Our goal: tune the biaxial strain in the (001) plane until the mean nearest-neighbour distance of Zn5Hg3Se8 (Pm) comes to 2.504 Å, to within 0.001 Å. Each run is a PET-MAD-S 1.6 calculation done in UPET. The settings we can run are -1, 0, +1 and +2 %, and those are the only ones available to us.

Starting at +2 %, we get 2.506 Å. Here the physics tells us where to go: stretching a crystal usually moves its atoms apart. Our value is too high, so we step to 0 % and get 2.494 Å. Since the results at 0 % and +2 % fall on opposite sides of the target, we go to +1 %, between the two. That gives 2.500 Å. The target lies between the results for +1 % and +2 %, which are neighbouring settings, but neither result is within the tolerance. The closest is +2 %, with 2.506 Å. A straight line between the two results reaches 2.504 Å at about +1.7 %.